Suppose we need the volume per atom of SrTi2PbO6 (P4/mmm) to be 12.32 Å³, to within 0.01 Å³. At which strain along [001] under uniaxial stress does that happen? Calculations with PBE in VASP 6.6.1 can tell us. Before you choose, check which settings are available. The calculations exist only for -3, -2, -1 and 0 %.

To begin, a run at 0 % yields 12.37 Å³. So far the value is too high. Since stretching a crystal usually gives it more volume, the next setting should lie on the side this points to, so we try −1 %. It gives 12.32 Å³. Since this lies within the tolerance, no further runs are needed.